# Selecting from films with (11-20) faces by electron affinity

One candidate at a time, the electron affinity of 10 films with (11-20) faces is calculated with revPBE in SIESTA 5.4.2 until one lies within 0.1 eV of 2.4 eV. Before these calculations, all structures were relaxed with PBE. Earlier calculations give the band gap of each candidate, as listed below.

```json
[
  {"candidate": "Al4InSb5(11-20)", "crystal structure": "R3m", "film": "4.5 Å", "band gap (eV)": 1.485},
  {"candidate": "SiGe3(11-20)", "crystal structure": "P3m1", "film": "6.0 Å, H-capped", "band gap (eV)": 2.087},
  {"candidate": "BaCaGa4P4(11-20)", "crystal structure": "P-3m1", "film": "3.9 Å", "band gap (eV)": 0.803},
  {"candidate": "AlGa2Sb2As(11-20)", "crystal structure": "P3m1", "film": "4.3 Å", "band gap (eV)": 1.474},
  {"candidate": "B2PN(11-20)", "crystal structure": "R3m", "film": "7.3 Å", "band gap (eV)": 0.258},
  {"candidate": "Al2Ga3P5(11-20)", "crystal structure": "R3m", "film": "5.8 Å", "band gap (eV)": 0.563},
  {"candidate": "CsRbI2(11-20)", "crystal structure": "R-3m", "film": "10.8 Å", "band gap (eV)": 3.818},
  {"candidate": "Si2GeC(11-20)", "crystal structure": "R3m", "film": "3.5 Å", "band gap (eV)": 0.557},
  {"candidate": "LiAlO2(11-20)", "crystal structure": "R-3m", "film": "5.7 Å", "band gap (eV)": 3.631},
  {"candidate": "Ga3Sb2As(11-20)", "crystal structure": "P3m1", "film": "8.6 Å", "band gap (eV)": 0.838}
]
```

Earlier results for films with (11-20) faces show that those with a larger band gap mostly have a smaller electron affinity, and this guides the choice.

1. A first calculation, for Al4InSb5(11-20), yields an electron affinity of 3.4 eV.
2. Since the result is above the target, the next candidate has a larger band gap. The choice is SiGe3(11-20) (2.087 eV), which gives 2.9 eV.
3. This is too high, so a crystal with a larger band gap is next: LiAlO2(11-20), with 3.631 eV. It gives 2.2 eV.

After three runs, the screen ends without a match. Going by the results so far and the rule that guided the search, the wanted crystal should have a band gap between 2.087 eV and 3.631 eV, yet none of the untried candidates falls in that range. The closest result was that of LiAlO2(11-20), with 2.2 eV.